This page records a search among 9 crystals that contain lead for a minimum direct gap of 0.91 eV (tolerance 0.20 eV). Calculations were done one by one with GLLB-SC in GPAW. All structures come from an earlier relaxation with r2SCAN.

This table gives the mean atomic mass of each candidate, known before the search.

| candidate | mean atomic mass (u) |
|---|---|
| Mg3Zn2Pb3S8 (C2/m) | 67.61 |
| SrPbTe2 (R-3m) | 137.50 |
| HfPbO3 (Amm2) | 86.74 |
| CdPbSe2 (P3m1) | 119.39 |
| BaZr2PbO6 (P4/mmm) | 62.30 |
| CaPbF6 (Fm-3m) | 45.16 |
| CdPbSe2 (P-4m2) | 119.39 |
| ZrSn2PbO6 (Fm-3m) | 63.18 |
| Pb3Te2S (I4/mmm) | 151.48 |

Among crystals that contain lead, a higher mean atomic mass has mostly gone with a smaller minimum direct gap in earlier results, so I let that guide which candidate to try.

For CaPbF6, the first one I calculated, the minimum direct gap is 7.20 eV. That is too high, so next is a crystal with a higher mean atomic mass: Pb3Te2S, with 151.48 u. It gives 0.92 eV. That is close enough to 0.91 eV, so the search ends with this crystal.